The aim was to find the strain along [110] under uniaxial stress at which the transverse strain of NbRu (P4/mmm) reached -0.86 %, within 0.10 %. This was done with PBE calculations in CP2K. Runs could be performed only at -2.4, -1.2, +1.2 and +2.4 %.

A first run was made at -1.2 % and gave 0.48 %.

The value so far was too high. Since a crystal that is stretched in one direction usually shrinks across it, the next run used +1.2 %, which gave -0.46 %.

Drawing a straight line through the last two results placed the target near +2.2 %. The closest setting available was +2.4 %, and it gave -0.91 %.

That value was close enough to -0.86 %, and no further runs were made. In total the search took three runs.